### Which of the crystals that contain oxygen has the mean nearest-neighbour distance we want

Finding which of the 11 crystals that contain oxygen has a mean nearest-neighbour distance of 1.95 Å, within 0.01 Å, meant calculating the candidates one after the other, which I did with r2SCAN in the unnamed plane-wave code.

The mean atomic mass was known beforehand for all candidates, and I have listed it in the table below.

| candidate | mean atomic mass (u) |
|---|---|
| ZrRu2Pb3O9 (Cmmm) | 70.60 |
| Mn4C3O (R-3m) | 33.97 |
| LuScTa2O8 (I-4m2) | 59.15 |
| Ga2InCuO4 (P-6m2) | 47.73 |
| MgZrTa2O8 (P2) | 50.45 |
| CdO (R3m) | 64.20 |
| BaMoO4 (I4_1/a) | 49.55 |
| KTlO (C2/m) | 86.49 |
| Si3GeSeN4O (P1) | 30.79 |
| Sr3Zr2RuO9 (P4/mmm) | 46.02 |
| Ba2HfTiO6 (P4/mmm) | 59.70 |

Earlier results for crystals that contain oxygen show that those with a higher mean atomic mass mostly have a larger mean nearest-neighbour distance, and I used this to guide the choice. To begin with I took BaMoO4, which gave 1.93 Å. To bring the value up, the next candidate needed a higher mean atomic mass, so I took MgZrTa2O8 (50.45 u), which gave 1.95 Å. That makes this crystal the one being looked for, and the search stops here.